Which strain along [0001] under uniaxial stress gives AlInSbN (P3m1) the wanted uniaxial stress

The question is at which strain along [0001] under uniaxial stress the uniaxial stress of AlInSbN (P3m1) reaches 1.090 GPa, within 0.200 GPa. I answered it with PET-OMat-S calculations in UPET. The available settings for runs are -2, -1, +1 and +2 %, and no others.

The first run, at +2 %, gives 2.144 GPa.

The value so far is too high. Since more stretching needs more tensile stress, the next run was +1 %, which gave 1.145 GPa. The target is met at +1 %, with 1.145 GPa, after two runs in total.